This section determines the pressure at which Hf4Ti4CN7 (Amm2) has a lattice parameter a of 4.3066 Å, to within 0.0050 Å, using PET-MAD-S 1.6 calculations in UPET. Only a fixed set of settings could be run, namely 0, 5, 10 and 20 GPa.

The starting point was 10 GPa, where the value came out as 4.3534 Å. It is known that pressure usually shortens the lattice parameters. Because the current value was too high, this pointed to 20 GPa as the next setting, and the run there gave 4.3081 Å. With this value inside the tolerance, I ended the search, having made two runs.